Crystals that contain rubidium: locating a crystal with a prescribed volume per atom

From 10 crystals that contain rubidium, a crystal with a volume per atom of 26.61 Å³, within 0.60 Å³, was sought. Each candidate was calculated individually with PBEsol in GPAW 26.7.0. The table below lists the mean atomic mass, known in advance for each candidate.

```
candidate	structure	mean atomic mass (u)
RbCuO	I4/mmm	55.0
RbNaSeO4	P-3m1	35.9
RbKCuBr4	I-4m2	72.5
RbKBrF	Pmmm	55.9
CsRbPdBr5F	Imm2	82.6
RbKMg2F6	Fm-3m	28.7
Rb3Ag3As2	R-3m	91.2
CsRbZrF6	P3m1	47.1
RbHClF	Ima2	35.2
CsRbGa6	Cm	79.6
```

The choice was guided by earlier results for crystals that contain rubidium, in which a higher mean atomic mass mostly went with a larger volume per atom.

The initial candidate, RbCuO, gave a volume per atom of 21.39 Å³. As the last result was too low, the search moved to a higher mean atomic mass and took RbKCuBr4 (72.5 u), giving 36.59 Å³. A linear estimate from the two most recent results put the target near a mean atomic mass of 61.0 u. The closest remaining candidate was RbKBrF, with 55.9 u, which yielded 26.54 Å³. This matched the target of 26.61 Å³ within the tolerance, so this crystal was the one being looked for.